On the pressure required for a given lattice parameter c in AlB3N4 (Imm2)

At which pressure does the lattice parameter c of AlB3N4 (Imm2) reach 4.6980 Å, within 0.0010 Å? This was determined by PET-OMAD-S+D3(BJ) calculations in UPET 0.3.1. Calculations are available only at 0, 2, 4 and 8 GPa.

The value obtained at 0 GPa, the starting point, is 4.7073 Å.

So far the value is too high. It is known that pressure usually shortens the lattice parameters. The search therefore continues with 4 GPa, and the result is 4.6961 Å.

The next setting, 2 GPa, lies between 0 GPa and 4 GPa, whose results straddle the target. It gives 4.7013 Å.

Neither 2 GPa nor 4 GPa, the two neighbouring settings whose results enclose 4.6980 Å, comes within the tolerance. The nearer result belongs to 4 GPa and amounts to 4.6961 Å. A linear estimate between the two points gives about 3.3 GPa for the target.

The following table gives all runs described above, in the order in which they were made.

```
pressure (GPa)   c (Å)
0               4.7073
4               4.6961
2               4.7013
```